The question is which of 11 crystals that contain oxygen has a refractive index of 2.170, within 0.030. The refractive index is calculated with PBEsol in VASP, one candidate after the other.

Earlier calculations provide the band gap for all candidates, as listed here.

| candidate | structure | band gap (eV) |
|---|---|---|
| MoPbO4 | I4_1/a | 2.533 |
| Sr3LiSbO6 | R-3c | 3.289 |
| CaSnO3 | cubic perovskite | 1.666 |
| HfO2 | fluorite | 3.747 |
| ZrHfTi2O8 | Amm2 | 2.369 |
| KAlSiO4 | P6_3 | 4.529 |
| Rb2MgC2O6 | R-3m | 4.151 |
| HgAs2O6 | P-31m | 0.755 |
| HfTiCd2O6 | R3 | 2.445 |
| BaMo2PbO8 | I-4 | 3.121 |
| Ca2ZrTiO6 | P4mm | 2.949 |

Earlier results for crystals that contain oxygen show that those with a larger band gap mostly have a lower refractive index. This guides the choice.

1. We start with Rb2MgC2O6. It gives 1.635.
2. The result is below the target. Next is ZrHfTi2O8, whose band gap is smaller, at 2.369 eV. It gives 2.617.
3. A straight line through the last two results points to a band gap of about 3.180 eV. So BaMo2PbO8, with 3.121 eV, is next. This gives 2.121.
4. A straight line through the last two results puts the target at a band gap of about 3.047 eV. Among those left, Ca2ZrTiO6 comes nearest (2.949 eV). It gives 2.152.

This is the crystal the search looked for.